# Target band gap within crystals that contain lead: candidate search

Sought is the crystal among 11 crystals that contain lead with a band gap of 2.365 eV, within 0.090 eV. The band gap is calculated one candidate at a time with PBEsol in FLEUR. Prior to these calculations, the structures had been relaxed with r2SCAN.

For each candidate, the known mean atomic mass is given in the following table.

| candidate | structure | mean atomic mass (u) |
|---|---|---|
| Mg2ZrPbO6 | Fm-3m | 44 |
| PbZrO3 | Pnma | 69 |
| CdPbTeSe | P3m1 | 132 |
| RbPbI2Br | Pmmm | 125 |
| PbS | zinc blende | 120 |
| RuPb2 | P4/mmm | 172 |
| Zr3Hf3AlPb | R-3 | 130 |
| KPb3 | R-3m | 165 |
| NaLaPb2O6 | P4/mmm | 67 |
| Pb2SeS | R-3m | 131 |
| HfPbO3 | cubic perovskite | 87 |

Earlier results for crystals that contain lead show that those with a higher mean atomic mass mostly have a smaller band gap. This is used to guide the choice of candidates.

1. First, PbZrO3 is calculated. Its band gap is 2.633 eV.
2. This is too high, so a crystal with a higher mean atomic mass is taken next: PbS, with 120 u. It gives 0.703 eV.
3. Too low. A lower mean atomic mass is chosen next, that of HfPbO3 (87 u), which yields 2.374 eV.

The crystal sought is thus identified after three runs.